Using PBE in SIESTA 5.4.2, we look for the thickness of a hydrogen-capped film with (110) faces that gives GeSn (zinc blende) a minimum direct gap of 0.9 eV, within 0.1 eV. A word on the structures: they were relaxed with PBEsol before the calculations reported here. Calculations are available only at the following settings: 4.3, 6.5, 8.6 and 10.8 Å.

Starting at 4.3 Å, we find 2.0 eV.

A value that is too high at the very edge of the range leaves only one side to search. Of the settings on that side, 8.6 Å comes next. It gives 0.9 eV.

This is close enough to the target, and no further run is needed.